The aim is to find the biaxial strain in the (001) plane at which the volume per atom of HfN (rock salt) equals 11.56 Å³ to within 0.03 Å³. I use PBEsol calculations carried out with Quantum ESPRESSO 7.5. Calculations were feasible at 0, +1, +2 and +3 % and at no other setting.

A first calculation at 0 % results in 11.37 Å³. At this point my result was too low. It is known that stretching a crystal usually gives it more volume, so the next setting I chose was +1 %, and it yielded 11.55 Å³. This is close enough to 11.56 Å³ to meet the tolerance, and I stopped there.